## Searching crystals that contain antimony for a target minimum direct gap

Which of 12 crystals that contain antimony has a minimum direct gap of 1.730 eV, within 0.090 eV? The minimum direct gap is calculated with PBEsol in SIESTA, one candidate at a time. All structures used here come from an earlier relaxation with PBE.

Below, the candidates are listed with their known mean atomic masses.

| candidate | structure | mean atomic mass (u) |
|---|---|---|
| GaSbO4 | P3_121 | 43 |
| KSbO3 | R-3 | 42 |
| NaSb | P2_1/c | 72 |
| TaSbO4 | Cmmm | 61 |
| TaSbO5 | I4mm | 55 |
| Al4SbAs3 | P-43m | 57 |
| Na4Au2SbAs | Amm2 | 85 |
| Ca2Cd2SbAsI2 | Fmm2 | 94 |
| Zr2Co2SbP | R3m | 76 |
| Al6GaSbAs6 | R3m | 57 |
| AlSbO4 | P3_121 | 35 |
| MgBiSbSe4 | C2/m | 96 |

In previous results for crystals that contain antimony, the minimum direct gap is mostly smaller when the mean atomic mass is higher. That trend guides which candidate to try.

The search begins with Ca2Cd2SbAsI2, whose minimum direct gap is 1.463 eV. Too low, so a lower mean atomic mass is wanted next. Na4Au2SbAs, with 85 u, gives 0.297 eV. Na4Au2SbAs does not follow the rule of thumb: its result is further from the target. Other factors besides mean atomic mass play a part, so we go on. Since the value lies below the target, we take Al4SbAs3, whose mean atomic mass is lower at 57 u. Its result is 0.718 eV. The result is too low. We move to a crystal with a lower mean atomic mass, KSbO3 (42 u), which gives 2.722 eV. Too high, so a higher mean atomic mass is wanted next. TaSbO5, with 55 u, gives 1.756 eV. The calculation for TaSbO5 gives 1.756 eV, which meets the target. This took five runs.